We are looking for a crystal among 11 crystals of space group R-3m that contain sulfur whose minimum direct gap is 3.83 eV to within 0.10 eV. The minimum direct gap is calculated for one candidate after another, using HSE06@PBE in GPAW. The structures themselves come from an earlier relaxation with PBEsol, not from the method used for the properties.

For each candidate we already know the mean atomic mass, as the following table shows.

```
candidate  mean atomic mass (u)
Mg2SeS                       40
BaMgS2                       56
CsBiS2                      102
Cs2CdS2O6                    49
NaBiS2                       74
CsYS2                        71
NaSbS2                       52
YAgS2                        65
Ba2SO                        81
Cs2MgS2O6                    41
PtSn3S8                      67
```

Our choice was guided by earlier results for crystals of space group R-3m that contain sulfur, which show that those with a higher mean atomic mass mostly have a smaller minimum direct gap. The calculation for NaBiS2, the first candidate, gives 2.25 eV. This is too low, so we next take a crystal with a lower mean atomic mass: NaSbS2, whose mean atomic mass is 52 u. It gives 1.79 eV. The result for NaSbS2 moved away from the target, against the rule of thumb. So the mean atomic mass is not all that counts, and we continue the search. We need to bring the value up, so the next crystal should have a lower mean atomic mass. We pick Mg2SeS (40 u) and get 3.77 eV. That matches the target of 3.83 eV, and so this crystal is the one sought. The search took three runs in total.